We searched for the share of Al replaced by In that brings the Poisson's ratio of AlP (zinc blende) to 0.3218 within 0.0030, using GFN1-xTB in tblite. Runs are available only at 0, 25, 50 and 100 %.

First result: 0.3121, at 25 %. The value is too low. With only one point, the direction is unclear, so we try 50 %, which gives 0.3203. The result is within tolerance, which ends the search after two runs.